What biaxial strain in the (100) plane brings the volume per atom of BaFe2P2 (I4/mmm) to 17.035 Å³, within 0.050 Å³? This was settled by calculations with PBEsol, using GPAW. The settings at which runs are possible are limited to -3, -2, -1 and 0 %.

At 0 %, the first run gave 17.411 Å³.

The run so far gave a value that is too high, and stretching a crystal usually gives it more volume. This points towards −2 %, which was run next and gave 16.941 Å³.

As the target is bracketed by the runs at −2 % and 0 %, a run at −1 %, between them, followed and gave 17.177 Å³.

No setting was found that meets the tolerance. The target of 17.035 Å³ lies between the results for the neighbouring settings −2 % and −1 %, but neither is close enough. The closest is −2 %, with 16.941 Å³. A straight line between the two results reaches the target at about −1.6 %.